Goal: a formation energy of -0.20 eV/atom, within 0.02 eV/atom, among 9 crystals that contain tungsten. Candidates are run singly with PET-OMat-S in UPET 0.3.1.

The mean nearest-neighbour distance of each candidate is known from earlier calculations and is listed below.

```
candidate,structure,mean nearest-neighbour distance (Å)
Nb3W4Mo,Cmm2,2.7538
NbWC2,R-3m,2.2063
Nb2W3C2N3,Pm,2.2067
TiIrWMo,F-43m,2.7174
CuIrWMo,Pmm2,2.7087
Ta2Nb3WC3N3,P31m,2.1963
W3Mo5N8,Pm,2.1675
Ta5W3,Im-3m,2.8247
NbWSi3Ge,P4mm,2.6505
```

Among crystals that contain tungsten, a larger mean nearest-neighbour distance has mostly gone with a higher formation energy in earlier results. The search uses this to choose candidates.

The search starts with NbWSi3Ge: formation energy is -0.31 eV/atom. To raise the value, Nb3W4Mo (mean nearest-neighbour distance 2.7538 Å, so larger) is tried: -0.02 eV/atom. A straight-line estimate gives a mean nearest-neighbour distance of about 2.6897 Å. Of the remaining candidates, CuIrWMo at 2.7087 Å is nearest. Result: -0.02 eV/atom. Search closed without a match after three runs. The results so far and the search rule indicate that the wanted crystal should have a mean nearest-neighbour distance between 2.6505 Å and 2.7087 Å. None of the untried candidates falls in that interval. Closest result: NbWSi3Ge, at -0.31 eV/atom.